We want to know the biaxial strain in the (100) plane at which TiPd (Pmma) has a density of 8.156 g/cm³, to within 0.020 g/cm³. The runs below were done with BEEF-vdW in VASP. Calculations are available only at the following settings: -1.2, 0, +1.2 and +2.4 %.

Starting at +1.2 %, we obtain 7.949 g/cm³. At this point the result is too low. It is known that stretching a crystal usually lowers its density. The search therefore continues with 0 %, and the value becomes 8.052 g/cm³. From a linear estimate based on the last two runs, the target should lie at about -1.2 %. Running at -1.2 %, the closest available setting, gives 8.152 g/cm³. That is close enough to the target of 8.156 g/cm³, and the search ends after three runs.